**Screening crystals of two elements for a target maximum atomic spin moment**

This entry follows a search through 10 crystals of two elements for a maximum atomic spin moment of 0.739 μB, within 0.090 μB. Each candidate is calculated in turn with PBE, using CP2K.

Here is the density of states near the Fermi level for each candidate, taken from earlier calculations.

| candidate | structure | DOS within 0.2 eV of the Fermi level (states/eV per atom) |
|---|---|---|
| Ni7Pt | Fm-3m | 1.54 |
| FePd | WC type | 1.00 |
| GaFe3 | Cu3Au type | 0.42 |
| Fe3Ge | P6_3/mmc | 0.62 |
| FeAg | P4/mmm | 0.85 |
| CrSi | CsCl type | 0.92 |
| Ni3Au | Cu3Au type | 1.68 |
| IrRu | CsCl type | 1.74 |
| FePt | R-3m | 0.82 |
| FeSi | NiAs type | 0.69 |

Earlier results for crystals of two elements show that those with a higher density of states near the Fermi level mostly have a smaller maximum atomic spin moment. This helps decide which candidate to try next.

1. Starting with CrSi, we get 1.804 μB.
2. That is too high, so next comes a crystal with a higher density of states near the Fermi level: Ni7Pt, at 1.54 states/eV per atom. It gives 0.744 μB.

This is the crystal the search was after, found after two runs.